# Biaxial strain in the (0001) plane needed for a given density in Ni6Cu2PdSn3 (P-3m1)

This search varies the biaxial strain in the (0001) plane for Ni6Cu2PdSn3 (P-3m1). The target is a density of 10.333 g/cm³, give or take 0.020 g/cm³. The calculations use PBEsol in the unnamed plane-wave code. We can run at -4.5, -3, -1.5 and 0 %. No other settings are possible.

The first run, at 0 %, gives 9.967 g/cm³. So far the result is too low. Since stretching a crystal usually lowers its density, the next run uses −3 %. The result is 10.323 g/cm³. This result meets the target. The search stops after two runs.